My aim was to find a crystal among 9 crystals of space group P4/mmm that contain rhodium with a maximum zone-centre phonon frequency without LO shift of 239.52 cm⁻¹, allowing a deviation of 9.00 cm⁻¹. Each candidate was calculated separately with SevenNet-0 in SevenNet. The table below lists the volume per atom of each candidate, taken from earlier calculations.

| candidate | volume per atom (Å³) |
|---|---|
| TaRhIr2 | 15.046 |
| TaCu2Rh | 14.029 |
| Al2NiRh | 12.950 |
| Al2CoRh | 12.666 |
| Al2RhRu | 13.579 |
| Al2RhIr | 13.662 |
| TaRhRu2 | 14.873 |
| Ca2VRhO6 | 11.799 |
| TaCo2Rh | 13.120 |

Earlier results for crystals of space group P4/mmm that contain rhodium show that those with a larger volume per atom mostly have a lower maximum zone-centre phonon frequency without LO shift. I used this to guide my choice. My first calculation was for Al2RhIr, with a result of 390.16 cm⁻¹. Since the result was above the target, I moved to a larger volume per atom and tried TaCu2Rh (14.029 Å³), which gave 239.89 cm⁻¹. I reached the target with TaCu2Rh at 239.89 cm⁻¹, after two runs.